Searching crystals that contain aluminium for a wanted mean nearest-neighbour distance

The goal is a mean nearest-neighbour distance of 3.37 Å, within 0.03 Å. The candidates are 11 crystals that contain aluminium. We calculate them one after the other with SevenNet-0, using SevenNet.

For every candidate, the mean atomic mass is known in advance. Here it is.

```
candidate           mean atomic mass (u)
Zr6Al2CO (C2/m)                    62.93
AlCo4Si (P-6m2)                    48.47
La2Al3BiO9 (Cmmm)                  47.45
Al6AsP5 (P-4m2)                    32.64
Sc2AlInSi4O14 (C2)                 25.82
AlInCdO4 (R3m)                     45.46
ScAl2GaN4 (P4/mmm)                 28.08
BaZrAl2Se6 (I-42m)                 75.63
Tb3Al (Cu3Au type)                125.94
La2ScAlO6 (Fm-3m)                  44.58
AlB2 (P6/mmm)                      16.20
```

We use a trend from earlier results. In crystals that contain aluminium, a higher mean atomic mass usually comes with a larger mean nearest-neighbour distance.

For Zr6Al2CO, the first candidate, the mean nearest-neighbour distance is 2.40 Å. This falls short. We try Tb3Al, with a higher mean atomic mass of 125.94 u. It gives 3.38 Å. This matches the target of 3.37 Å. The search ends here.